Here, PET-OMAD-S calculations in UPET 0.3.1 locate the pressure that gives Ga3In2P5 (R3m) a density of 4.671 g/cm³ to within 0.020 g/cm³. Runs are possible at 0, 2, 4 and 6 GPa only.

The initial setting is 0 GPa, and the result is 4.439 g/cm³.

So far the result is too low, and pressure raises the density. The next run therefore uses 4 GPa and yields 4.668 g/cm³.

The run at 4 GPa meets the target of 4.671 g/cm³ with 4.668 g/cm³, after two runs in all.